### Determination of the number of layers at which PbSe (Cmcm) attains a target mean nearest-neighbour distance

The number of layers at which the mean nearest-neighbour distance of PbSe (Cmcm) reaches 2.841 Å, within 0.001 Å, was sought by calculations at the rev-vdW-DF2 level with VASP 6.6.1. No runs can be carried out except at 1, 2, 3 and 4 layers.

A first calculation was made at 1 layer, yielding 2.827 Å. A value below the target was obtained in the first run, which used a setting at one end of the range. The search is therefore continued on the one remaining side, with 2 layers. The result is 2.835 Å. The last step went in the right direction but not far enough. The next run was therefore made further on, at 3 layers, and gave 2.839 Å. As the last step fell short in the correct direction, the next run was performed at 4 layers. It gave 2.841 Å. The tolerance is met, and the search is concluded with four runs in total.